A search was made for the pressure that brought the lattice parameter c of TiWN2 (R-3m) to 14.9947 Å, within 0.0040 Å, using calculations with PBEsol in Quantum ESPRESSO 7.5. The calculations were restricted to 0, 1.5, 3 and 6 GPa, and no other settings were available.

The initial setting was 0 GPa, for which 15.0195 Å was obtained.

The current value was too high, and because pressure usually shortens the lattice parameters, the search turned to the side this implied. At 3 GPa the result was 14.9736 Å.

From a linear estimate based on the last two runs, the target was expected at about 1.6 GPa. The next run, at 1.5 GPa, gave 14.9939 Å.

The value was within the tolerance, so the search concluded after three runs.